A screen of crystals that contain silicon by band gap

The task is to find, among 8 crystals that contain silicon, one with a band gap of 2.261 eV, to within 0.090 eV. Each candidate is calculated separately with PBE in VASP. The following table gives the known mean atomic mass of every candidate.

| candidate | mean atomic mass (u) |
|---|---|
| SiGe3C4 (P-43m) | 37 |
| Mg2TiSiO6 (Cm) | 22 |
| NbVSiGe (Pmmm) | 61 |
| NbWSiC (R3m) | 79 |
| La2CuSi (P4/mmm) | 92 |
| ZrSi2GeO8 (I-4) | 29 |
| Zr3Si5Ge8 (Pmm2) | 62 |
| ZrSiO4 (Imm2) | 31 |

For crystals that contain silicon, previous results suggest a simple guide: where the mean atomic mass is higher, the band gap is mostly smaller. The candidates are picked with this in mind.

For Zr3Si5Ge8, the first candidate, the calculated band gap is 0.000 eV. Because this is too low, we try ZrSi2GeO8, which has a lower mean atomic mass (29 u), and obtain 2.233 eV. This is close enough to 2.261 eV, so this crystal is the answer to the search.